This section determines, by calculation with PET-OMAD-S in UPET, the share of Na replaced by Mg that gives Na (hcp) a lattice parameter c of 5.201 Å to within 0.030 Å. At settings other than 0, 16.7, 66.7, 83.3 and 100 %, no runs could be done.

The first run, at 16.7 %, gives 5.849 Å. As the value is too high and its dependence on the setting is not yet known, a second calculation is performed at 83.3 %. It yields 5.222 Å. Since this value satisfies the tolerance, the search terminates after two runs.